Which biaxial strain in the (0001) plane brings the c-axis phonon-limited resistivity at 300 K of Ta2C (CdI2 type) to 12.81 μΩ cm, within 0.05 μΩ cm? The answer is sought with r2SCAN in the unnamed code. Calculations are available only at the following settings: -3.6, -2.4, -1.2 and 0 %.

Starting at 0 %, the run gives 12.04 μΩ cm. Starting at an extreme setting gave a value below the target. The remaining candidates therefore all lie on one side, and −1.2 % is tried next. The result is 12.26 μΩ cm.

From the last two runs, a linear estimate gives about −4.2 %. The closest available setting, −3.6 %, yields 13.06 μΩ cm. A straight line through the last two runs reaches the target at about −2.9 %. The nearest available setting is −2.4 %, which gives 12.80 μΩ cm. The search is complete, since the result now meets the target of 12.81 μΩ cm within the tolerance. It used four runs.